### How to screen crystals of two elements for a target mean nearest-neighbour distance

This search goes through 13 crystals of two elements to find one with a mean nearest-neighbour distance of 2.082 Å, within 0.030 Å. The mean nearest-neighbour distance is calculated with PBEsol in Quantum ESPRESSO 7.5, one candidate at a time.

As a starting point, the known mean atomic mass of every candidate is listed in the table below.

\begin{tabular}{lr}
\hline
candidate & mean atomic mass (u) \\
\hline
MoB2 (P6\_3/mmc) & 39 \\
Ge5Sn (P3m1) & 80 \\
Ge5Sn (I-4m2) & 80 \\
Cr3Ge (Pm-3n) & 57 \\
SrCl2 (fluorite) & 53 \\
NbGa3 (I4/mmm) & 76 \\
HfN (wurtzite) & 96 \\
V3Co (Pm-3n) & 53 \\
Co3Rh (P-6m2) & 70 \\
Ti2N (R-3m) & 37 \\
WMo4 (R-3m) & 114 \\
HfPt (P4/mmm) & 187 \\
TcN (NiAs type) & 56 \\
\hline
\end{tabular}

Here a trend helps: among crystals of two elements, a higher mean atomic mass mostly goes with a larger mean nearest-neighbour distance, according to earlier results. This guides which candidate to try next.

To start, we calculate Co3Rh and obtain 2.465 Å. Because the result is too high, we choose Ti2N, whose mean atomic mass of 37 u is lower. Its result is 2.056 Å. This crystal matches the target, which ends the search after two runs.